### Selecting from films that contain zirconium by density of states near the Fermi level

Which of 12 films that contain zirconium has a density of states near the Fermi level of 1.16 states/eV per atom, within 0.03 states/eV per atom? The density of states near the Fermi level is calculated with PBEsol in GPAW, one candidate at a time. Candidates and their mean nearest-neighbour distance, known from earlier calculations:

| candidate | crystal structure | film | mean nearest-neighbour distance (Å) |
|---|---|---|---|
| ZrAg(100) | P4/nmm | 3.4 Å | 2.8072 |
| Zr3MoC4(010) | C2/m | 6.5 Å | 2.1091 |
| LiZrSiAs(100) | P4/nmm | 7.3 Å | 2.5207 |
| ZrHf2C3(10-10) | P-3m1 | 11.3 Å | 2.2121 |
| ZrTi2CN2(110) | I4mm | 4.4 Å | 2.0794 |
| ZrGa3(100) | I4/mmm | 9.7 Å | 2.7294 |
| ZrAgGe(001) | I4/mmm | 21.5 Å | 2.7288 |
| ZrTa2C3(001) | I4/mmm | 13.5 Å | 2.1919 |
| Zr2Al(11-20) | P6_3/mmc | 4.9 Å | 2.8690 |
| Sc2Zr3B10(11-20) | – | 8 Å, Sc at the surface | 1.9787 |
| Zr2Hf3C5(001) | – | 12 Å, Zr at the surface | 2.2727 |
| Zr2Si(101) | I4/mcm | 6.2 Å | 2.7034 |

Guide for films that contain zirconium, from earlier results: a larger mean nearest-neighbour distance mostly comes with a higher density of states near the Fermi level.

Calculated first, Zr2Si(101) has a density of states near the Fermi level of 1.06 states/eV per atom.

Too low, so next is ZrAg(100), with its larger mean nearest-neighbour distance (2.8072 Å). It comes out at 1.16 states/eV per atom.

That matches the target of 1.16 states/eV per atom, so this is the crystal sought. The search ends after two runs.